Choosing the thickness of a film with (100) faces that gives Pb3O4 (Pbam) a target electron affinity

The thickness of a film with (100) faces is varied until the electron affinity of Pb3O4 (Pbam) lies within 0.020 eV of 4.364 eV. The electron affinity is obtained with HSE06 in the unnamed plane-wave code. Only the settings 6.8, 10.2, 13.6 and 17 Å are available for calculation.

At 13.6 Å, the first run yields 4.312 eV. This value is too low. One run does not show which way to move, so a second run is made at 17 Å. It gives 4.353 eV. This is within the tolerance. The search is complete.